Adjusting pressure to reach a set change in volume per atom for In4BiSb3 (I4mm)

Calculations with r2SCAN-L in VASP are used to find the pressure at which the change in volume per atom of In4BiSb3 (I4mm) equals −4.6 % to within 0.2 %. No settings other than 0.5, 1, 1.5 and 2 GPa can be run.

The first run, at 0.5 GPa, gives −1.6 %. With 1 GPa, the next run gives −3.3 %. This follows from the first run, which used the outermost setting and returned a value that was too high, so only one side of the range was left to search. The last two runs, joined by a straight line, point to roughly 1.38 GPa. Run at 1.5 GPa: −4.6 %. This agrees with the target within tolerance, which ends the search.